Band gap search among crystals of space group R3

Search among 12 crystals of space group R3 for a band gap of 1.99 eV (tolerance 0.10 eV). Each candidate run separately, LDA in FLEUR. Crystal structures were relaxed with PBEsol before these calculations. Mean atomic mass is available for every candidate:

| candidate | mean atomic mass (u) |
|---|---|
| NaNb2AgO6 | 41.3 |
| Os4Si3Ge | 114.7 |
| Co3PtSi4 | 60.5 |
| HfTiCd2O6 | 54.7 |
| MgTiSb2S6 | 50.8 |
| Li2TaNbO6 | 38.4 |
| Co3IrSi4 | 60.2 |
| Al2Ga3Bi3O12 | 54.1 |
| ZnCdSn2O6 | 51.1 |
| ZrHfCd2O6 | 59.1 |
| Na5Li3HfO6 | 27.4 |
| Ti3V3GaGe | 54.8 |

For crystals of space group R3, earlier results give a trend: where the mean atomic mass is higher, the band gap is mostly smaller. The choice of candidates follows this.

1. Began with Na5Li3HfO6, which gives 3.07 eV.
2. Too high, so the search moves to a higher mean atomic mass. NaNb2AgO6, with 41.3 u, gives 1.94 eV.

Accepted as the crystal looked for. Total: two runs.